Which of 13 crystals that contain bismuth has an effective electron mass of 0.459 mₑ, within 0.020 mₑ? To answer this, the effective electron mass is calculated for one candidate at a time with PBE+D3 in CP2K 2026.2.

Earlier calculations provide the minimum direct gap of every candidate, as listed in the following table.

| candidate | structure | minimum direct gap (eV) |
|---|---|---|
| BiSb3S6 | R3m | 0.3 |
| Cd3Bi2S2Cl8 | C2/m | 2.7 |
| LuBiO3 | P3m1 | 1.5 |
| CuBiO2 | P3m1 | 0.9 |
| BiSbSe2Br2 | P2_1/m | 1.4 |
| BiSCl | Pnma | 1.8 |
| BiBr3 | P-31m | 2.5 |
| SrBiSbO6 | P312 | 1.6 |
| BiCl3 | P-31m | 2.9 |
| Zn3Bi2S2Cl8 | C2/m | 2.7 |
| BaLiBi | P-62m | 0.5 |
| BiPF10 | P-1 | 1.8 |
| LiBiO3 | R-3 | 1.1 |

Previous work on crystals that contain bismuth shows that a larger minimum direct gap usually goes with a larger effective electron mass. Within crystals that contain bismuth, this serves as a guide when choosing which candidate to calculate.

1. The first candidate is SrBiSbO6, with an effective electron mass of 0.410 mₑ.
2. Too low, so the search moves to a larger minimum direct gap. BiSCl, at 1.8 eV, yields 0.450 mₑ.

This is the crystal sought, as its value is close enough to 0.459 mₑ.